## Controlling the volume per atom of Sr2ZrTiO6 (I4/m) with the biaxial strain in the (001) plane: a worked exercise

The volume per atom of Sr2ZrTiO6 (I4/m) depends on the biaxial strain in the (001) plane. We look for the biaxial strain in the (001) plane at which it equals 13.18 Å³, within 0.02 Å³. All runs use rigid-ion Morse in LAMMPS 22 Jul 2025. The allowed settings are -0.75, 0, +0.75 and +1.5 %, and no others.

At +0.75 %, the calculation gives 13.22 Å³. We have a value that is too high. It is known that stretching a crystal usually gives it more volume. That points the search toward 0 %. With 0 % we obtain 13.10 Å³. The results for 0 % and +0.75 % lie on either side of 13.18 Å³. These two settings are neighbours. Neither is within the tolerance. We therefore keep +0.75 %, whose result is 13.22 Å³. The target would be reached at about +0.50 % on a straight line between them.